For ZrPb2 (P2_1/m), the share of Zr replaced by Hf is changed until the lattice parameter b is 4.3930 Å, within 0.0030 Å. All runs are done with PBEsol in GPAW. Only the values 0, 25, 50, 75 and 100 % can be sampled in the calculations.

The first run, at 50 %, gives 4.3611 Å. The value is too low. With one run, the direction is not yet known. A second run at 0 % gives 4.3291 Å.

From a straight line through the last two points, the target lies at about 100 %. The run at 100 % gives 4.3918 Å. The result is within the tolerance, so the search stops. In total we made three runs.

All runs described above are listed below in the order they were made.

```
share replaced (%)   b (Å)
50                  4.3611
0                   4.3291
100                 4.3918
```